## A target maximum zone-centre phonon frequency without LO shift among crystals of two elements

For 8 crystals of two elements, the maximum zone-centre phonon frequency without LO shift is calculated with PBE+D3(BJ) in VASP 6.6.1, candidate by candidate, until one reaches 164.2 cm⁻¹ within 8.0 cm⁻¹. Earlier calculations provide the mean nearest-neighbour distance for the candidates as follows.

```
candidate          mean nearest-neighbour distance (Å)
RbAu (CsCl type)                                  3.52
CaCl2 (R-3m)                                      2.75
CuI (P4/nmm)                                      2.65
InTe (P-6m2)                                      2.83
CuS (P4/nmm)                                      2.29
GaN (zinc blende)                                 1.96
MgCl2 (P-4m2)                                     2.35
NbSe2 (CdI2 type)                                 2.60
```

Among crystals of two elements, a larger mean nearest-neighbour distance mostly goes with a lower maximum zone-centre phonon frequency without LO shift, according to earlier results. This guides the choice of candidates.

The search starts with NbSe2, which gives 310.9 cm⁻¹. The result is too high, so the next candidate has a larger mean nearest-neighbour distance: CaCl2, with 2.75 Å. It gives 229.2 cm⁻¹. Drawing a straight line through the last two results places the target near a mean nearest-neighbour distance of 2.87 Å. Next is InTe (2.83 Å), which gives 201.9 cm⁻¹. The result lies above the target. Next is RbAu, whose mean nearest-neighbour distance of 3.52 Å is larger, and the calculation gives 74.9 cm⁻¹. Result of the search: no match. Over four runs, the computed values together with the search rule have placed the expected mean nearest-neighbour distance between 2.83 Å and 3.52 Å, and no untried candidate is in that range. The closest value obtained is 201.9 cm⁻¹ for InTe.